Determination of the share of Se replaced by S yielding a specified lattice parameter a for Cd4TeSe3 (Cm)

A lattice parameter a of 15.6830 Å, within 0.0200 Å, was sought for Cd4TeSe3 (Cm) by varying the share of Se replaced by S. All runs were performed with Stillinger-Weber in LAMMPS. The settings available for the runs are limited to 0, 33.3, 66.7 and 100 %.

The calculation at 66.7 %, the first of the series, gave 15.8463 Å. The result exceeds the target. Since one run cannot indicate the direction, a further run was made at 33.3 %, which yielded 15.9988 Å. Reversing the direction, a run was made at 100 %, which yielded 15.6828 Å. This result is within the tolerance, so the search was concluded.